# Tuning the bulk modulus of GaAs (zinc blende) by varying the share of As replaced by Sb

This search looked for the share of As replaced by Sb that gave GaAs (zinc blende) a bulk modulus of 52 GPa, within 1 GPa. The bulk modulus was calculated with PET-OMat-S, using UPET. Calculations could be done only for the settings 0, 25, 50, 75 and 100 %, and no values between or beyond these were available.

The first setting tried was 25 %, and the result was 54 GPa.

The value was above the target. Since one run could not show the direction, a second run was made at 50 %, which gave 51 GPa.

This result was close enough to the target of 52 GPa, and the search was stopped after two runs.

By interpolating between the runs, I estimated that exactly 52 GPa would be reached at about 41.7 %.